The aim is to set the biaxial strain in the (100) plane so that InB2N3 (Cmc2_1) reaches a mean nearest-neighbour distance of 1.6595 Å, to within 0.0020 Å. Calculations with PBEsol in Quantum ESPRESSO are used for this. We can only run the calculations at -1.5, -0.75, 0, +0.75 and +1.5 %.

To begin, we take 0 %. This yields 1.6683 Å. The result so far is too high. Physics gives a guide here: stretching a crystal usually moves its atoms apart. Following it, we choose -0.75 % and obtain 1.6590 Å. This is within the tolerance, so the search ends.